At what biaxial strain in the (0001) plane does the mean nearest-neighbour distance of CuI (P3m1) come to 2.6140 Å, within 0.0005 Å? Calculations with PBE+D3(BJ) in GPAW provide the answer. Only a fixed set of settings could be run, namely -2, -1, 0, +1 and +2 %.

I began at -1 %, which gave 2.6097 Å.

As the result was below the target and its direction of change was not yet known, I tried -2 % next and obtained 2.6143 Å. This is within the tolerance, so the search ended there after two runs.